Which biaxial strain in its plane gives BiSb3Te6 (single layer) a film height of 7.17 Å, within 0.01 Å? We find out by calculation with PET-OMat-S in UPET. Only the settings 0, +1, +2 and +3 % are open to us.

We begin at 0 %. The result is 7.33 Å. The first run used an extreme setting. Its value is too high. Only settings on one side remain. The next run uses +1 %. It gives 7.25 Å. A straight line through the last two runs reaches the target at about +2.0 %. The nearest available setting is +2 %. It gives 7.17 Å. The target was 7.17 Å. This result lies within the tolerance, so we stop after three runs.